We look among 12 films with (11-20) faces for one with an electron affinity of 4.62 eV, within 0.06 eV. The electron affinity is calculated for one candidate at a time, with PBE+D4 in CP2K. The crystal structures were relaxed with PBE beforehand. The table lists the band gap of each candidate, taken from earlier calculations.

| candidate | crystal structure | film | band gap (eV) |
|---|---|---|---|
| LuAlO3(11-20) | R3c | 10.5 Å | 3.67 |
| GaCuAsBr(11-20) | R3m | 6.1 Å | 0.98 |
| Al8BiSbAs4P2(11-20) | – | 8 Å, Bi at the surface | 0.93 |
| GaBPN(11-20) | R3m | 6.4 Å | 1.25 |
| AlGa2As3(11-20) | P3m1 | 10.2 Å | 0.86 |
| AlGaPN(11-20) | R3m | 3.5 Å | 0.74 |
| HgCdSe2(11-20) | P3m1 | 8.8 Å | 1.16 |
| Sb(11-20) | R-3m | 6.6 Å | 0.29 |
| Al8SbAs4P2N(11-20) | – | 8 Å, N at the surface | 1.24 |
| BaCd2Sb2(11-20) | P-3m1 | 9.7 Å | 0.68 |
| AlGa3SbAs3(11-20) | P3m1 | 6.2 Å | 0.64 |
| Al2CS(11-20) | R-3m | 9.6 Å | 0.17 |

In earlier results for films with (11-20) faces, a smaller electron affinity mostly comes with a larger band gap. Candidates are chosen with this in mind.

The search begins with LuAlO3(11-20), which gives 2.52 eV. Below the target, the search moves to a smaller band gap and takes AlGa3SbAs3(11-20) (0.64 eV). This gives 4.37 eV. A linear estimate from the last two results points to a band gap near 0.23 eV. The closest remaining candidate is Sb(11-20) (0.29 eV). Its result is 4.53 eV. Since this is too low, a crystal with a smaller band gap is taken next: Al2CS(11-20), with a band gap of 0.17 eV, which gives 4.62 eV. The tolerance is met. The search is complete after four runs.